The search covers 10 crystals of space group C2/m, with the goal of a maximum zone-centre phonon frequency without LO shift of 331.15 cm⁻¹ to within 20.00 cm⁻¹. Candidates are calculated one by one with SevenNet-l3i5+D3(BJ) as implemented in SevenNet 0.13.0. The table below lists the mean nearest-neighbour distance of each candidate, taken from earlier calculations.

```json
[
  {"candidate": "Mg2In2O5", "mean nearest-neighbour distance (Å)": 2.082},
  {"candidate": "Mg4NiO5", "mean nearest-neighbour distance (Å)": 2.090},
  {"candidate": "ZrHf2S6", "mean nearest-neighbour distance (Å)": 2.540},
  {"candidate": "Sc4InN5", "mean nearest-neighbour distance (Å)": 2.231},
  {"candidate": "MgZnH4O4", "mean nearest-neighbour distance (Å)": 1.199},
  {"candidate": "Sb2Te2Se", "mean nearest-neighbour distance (Å)": 2.933},
  {"candidate": "As2S3", "mean nearest-neighbour distance (Å)": 2.347},
  {"candidate": "Al4GeO8", "mean nearest-neighbour distance (Å)": 1.804},
  {"candidate": "NaLiAl2O4", "mean nearest-neighbour distance (Å)": 1.986},
  {"candidate": "MgGeO3", "mean nearest-neighbour distance (Å)": 1.874}
]
```

Among crystals of space group C2/m, a larger mean nearest-neighbour distance has mostly gone with a lower maximum zone-centre phonon frequency without LO shift in earlier results, and the search makes use of this. For the first candidate, Sb2Te2Se, the calculated maximum zone-centre phonon frequency without LO shift is 184.22 cm⁻¹. The result lies below the target, so the search turns to ZrHf2S6, whose mean nearest-neighbour distance of 2.540 Å is smaller. Its calculated value is 339.17 cm⁻¹. This is close enough to the target of 331.15 cm⁻¹, and the search among the crystals ends here.